The aim is to find which of 11 crystals that contain titanium has a formation energy of -3.2458 eV/atom, within 0.1000 eV/atom. The formation energy is calculated with MACE-MPA-0 in MACE, one candidate at a time. The table below lists the volume per atom of each candidate, taken from earlier calculations.

<table>
<tr><th>candidate</th><th>structure</th><th>volume per atom (Å³)</th></tr>
<tr><td>TiAlCuPt</td><td>F-43m</td><td>14.56</td></tr>
<tr><td>Zr3TiO8</td><td>Pmmm</td><td>10.95</td></tr>
<tr><td>Ti2AlAuO6</td><td>P4/mmm</td><td>11.15</td></tr>
<tr><td>Hf3Ti2C5</td><td>Immm</td><td>11.73</td></tr>
<tr><td>ZrTiPb2O6</td><td>R3m</td><td>14.05</td></tr>
<tr><td>Ti2O3</td><td>R-3c</td><td>10.56</td></tr>
<tr><td>Ti2TaC2</td><td>P6_3/mmc</td><td>12.77</td></tr>
<tr><td>BaCaTi2O6</td><td>Cmcm</td><td>12.41</td></tr>
<tr><td>ZrHfTi2S8</td><td>Pmm2</td><td>22.26</td></tr>
<tr><td>Ca2Ti2SO5</td><td>Fmm2</td><td>14.42</td></tr>
<tr><td>NaTi2SbC</td><td>P4/mmm</td><td>17.02</td></tr>
</table>

Among crystals that contain titanium, a larger volume per atom has mostly gone with a higher formation energy in earlier results, and the search makes use of this.

1. The first calculation is made for NaTi2SbC and yields -0.1684 eV/atom.
2. This is too high, so the next candidate should have a smaller volume per atom: Zr3TiO8, with 10.95 Å³. It gives -3.3003 eV/atom.

Since this result is within the tolerance of the target value, the search among the candidates is complete.